This study seeks the pressure that brings the lattice parameter c of MgSiO3 (R-3) to 13.3517 Å, within 0.0200 Å, by means of PET-OMAD-S calculations with UPET. Runs could be performed exclusively at 0, 3, 6, 9 and 12 GPa, and no intermediate settings were considered.

The search starts at 0 GPa and returns 13.5960 Å. The value obtained so far is too high. Since pressure usually shortens the lattice parameters, the next run used 6 GPa, which gave 13.4279 Å. The straight line through the preceding two runs meets the target at roughly 8.7 GPa. At the nearest available setting, 9 GPa, the result is 13.3526 Å. The result agrees with the target of 13.3517 Å within the tolerance, which concludes the search.

All runs described above are collected in the table below, in chronological order.

```
pressure (GPa)    c (Å)
0               13.5960
6               13.4279
9               13.3526
```